Among 8 films that contain zinc, I wanted one with a net spin moment per atom of 1.18 μB, to within 0.03 μB. The net spin moment per atom was calculated with LDA in VASP 6.6.1 for one candidate at a time.

The table below gives the density of states near the Fermi level of each candidate, taken from earlier calculations.

```
candidate        crystal structure                     film  DOS within 0.2 eV of the Fermi level (states/eV per atom)
TmZn(110)                CsCl type                    4.9 Å                                                      5.396
LaDyZnCd(110)                F-43m                    5.2 Å                                                      3.256
Mg2MnZn3S6(110)                  –   7 Å, Mg at the surface                                                      0.200
MnZn2Ni(110)                P4/mmm                    3.7 Å                                                      0.720
Ba2MnZn3S6(110)                  –   7 Å, Ba at the surface                                                      0.260
MnZnS2(110)                      –   7 Å, Mn at the surface                                                      0.458
MnZnSe2(001)                     –  10 Å, Zn at the surface                                                      0.493
MnZn3Sn2S6(110)                  –   7 Å, Sn at the surface                                                      0.260
```

I chose the next candidate using a trend from earlier results for films that contain zinc: where the density of states near the Fermi level is higher, the net spin moment per atom is mostly larger as well.

I started with MnZn2Ni(110), which gives 0.79 μB. Since the result is below the target, I picked LaDyZnCd(110), with a higher density of states near the Fermi level of 3.256 states/eV per atom. Its result is 1.18 μB. This crystal fits the target within the tolerance, and I stopped the search after two runs.